The search ran over 12 crystals of four elements, looking for a Young's modulus of 273 GPa within 10 GPa. Candidates were calculated one after another with MACE-MPA-0+D3(BJ) in MACE. Earlier calculations had already given us the formation energy of all the candidates. They are listed here.

| candidate | structure | formation energy (eV/atom) |
|---|---|---|
| HfTiSn2S8 | C2/m | -1.009 |
| YScAlN3 | P3m1 | -1.654 |
| Hf2SiGeO8 | I-4 | -3.119 |
| K2BiSbO4 | C2 | -1.680 |
| MgZn3CdTe5 | R3m | -0.446 |
| Si2GeSnO8 | Cmm2 | -2.328 |
| MgSiAs2O8 | Amm2 | -1.844 |
| MgZn2CdTe4 | Pm | -0.468 |
| Al4GaSb4P | R3m | -0.137 |
| Na2Sb2Te3Se | Pm | -0.519 |
| Zn2Cd2Te3Se | Fmm2 | -0.420 |
| ZrTi5N4O6 | Cm | -2.506 |

For crystals of four elements, earlier results suggested that when the formation energy was higher, the Young's modulus was mostly lower. That steered the choice. First up was Al4GaSb4P. Its Young's modulus was 70 GPa. It was too low, so we went for a crystal with a lower formation energy. That was MgSiAs2O8, at -1.844 eV/atom, and it came out at 97 GPa. Since the result was below the target, we moved to a lower formation energy and took Hf2SiGeO8 (-3.119 eV/atom), which gave 267 GPa. So this was the crystal we had been looking for.